**ZrO2 (Pca2_1): setting the minimum direct gap through the choice of biaxial strain in the (001) plane**

The question is at which biaxial strain in the (001) plane the minimum direct gap of ZrO2 (Pca2_1) reaches 3.759 eV, within 0.010 eV. I approached it with PBEsol calculations in PySCF. Calculations can only be run at the following settings: -3, -2, -1 and 0 %.

At 0 %, the calculation gives 3.999 eV. An extreme setting was used first, and the value it produced is too high. The remaining options are all on one side, so the next run is at -1 %, with the result 3.939 eV. Still short of the target, though moving the right way. A run further along, at -3 %, gave 3.762 eV. The result is within the tolerance, which ends the search after three runs.